The elastic constant C33 of crystals of four elements and the search for a given value

Among 10 crystals of four elements, I looked for one with an elastic constant C33 of 437 GPa, within 10 GPa, calculating the elastic constant C33 with PBE+U in the unnamed plane-wave code for one candidate at a time.

The table below lists the volume per atom of each candidate, as known from earlier calculations.

```
candidate,structure,volume per atom (Å³)
Ba2TiPbO6,P4/mmm,14.6
La2TiPbO6,R-3,15.5
La2ZrPbO6,R-3,16.8
ScGaCu2O4,P-3m1,12.3
GaInCu2O4,P-3m1,12.9
La2SnPbO6,R-3,16.6
Sr2ZrNbO6,P4/mmm,14.0
La2HfPbO6,R-3,16.7
Li2ZrWO6,P4/m,11.9
AlGaCu2O4,P-3m1,10.9
```

Among crystals of four elements, a larger volume per atom has mostly gone together with a lower elastic constant C33 in earlier results, and this guided the search.

For GaInCu2O4, the first candidate, the result was 354 GPa. The result being too low, the next candidate was Li2ZrWO6, which has a smaller volume per atom (11.9 Å³). It gave 435 GPa. This is the crystal I was looking for, so the search ends here.